### Which of the crystals that contain potassium has the wanted transverse speed of sound?

The question is which of 11 crystals that contain potassium has a transverse speed of sound of 2.9 km/s, within 0.1 km/s. It is answered by calculating the transverse speed of sound of the candidates one by one, with MACE-MPA-0 in MACE. From earlier calculations, the mean nearest-neighbour distance is already available for every candidate. These values are shown below.

```json
[
  {"candidate": "KAs2 (cubic Laves)", "mean nearest-neighbour distance (Å)": 3.12},
  {"candidate": "KC (I4_1/acd)", "mean nearest-neighbour distance (Å)": 2.12},
  {"candidate": "K2Ca2BiAs (P4mm)", "mean nearest-neighbour distance (Å)": 3.19},
  {"candidate": "KMnF3 (cubic perovskite)", "mean nearest-neighbour distance (Å)": 2.32},
  {"candidate": "KLiTa2O6 (Pmm2)", "mean nearest-neighbour distance (Å)": 2.04},
  {"candidate": "Rb2KTa3O9 (P3m1)", "mean nearest-neighbour distance (Å)": 2.13},
  {"candidate": "CsRbK2Nb4O12 (I4/mmm)", "mean nearest-neighbour distance (Å)": 2.22},
  {"candidate": "KYSO (P2/m)", "mean nearest-neighbour distance (Å)": 2.58},
  {"candidate": "K2LaLuS4 (C2/m)", "mean nearest-neighbour distance (Å)": 2.87},
  {"candidate": "KGa9Co2 (P6/mmm)", "mean nearest-neighbour distance (Å)": 2.55},
  {"candidate": "KScSn2O6 (Amm2)", "mean nearest-neighbour distance (Å)": 2.11}
]
```

The choice of candidates can be guided by earlier results for crystals that contain potassium. In those, the transverse speed of sound was mostly lower when the mean nearest-neighbour distance was larger.

A value of 2.4 km/s is obtained for Rb2KTa3O9, the first candidate. This result is too low, so a crystal with a smaller mean nearest-neighbour distance is chosen next: KLiTa2O6, whose mean nearest-neighbour distance is 2.04 Å. It gives 3.5 km/s. If a straight line is drawn through the last two results, the target is expected at a mean nearest-neighbour distance of about 2.09 Å. The closest candidate left is KScSn2O6 (2.11 Å), for which 3.5 km/s is obtained. A larger mean nearest-neighbour distance should bring the value down, so KC is chosen, with 2.12 Å. Its result is 2.9 km/s. With this crystal the target is reached, so no further candidates need to be calculated.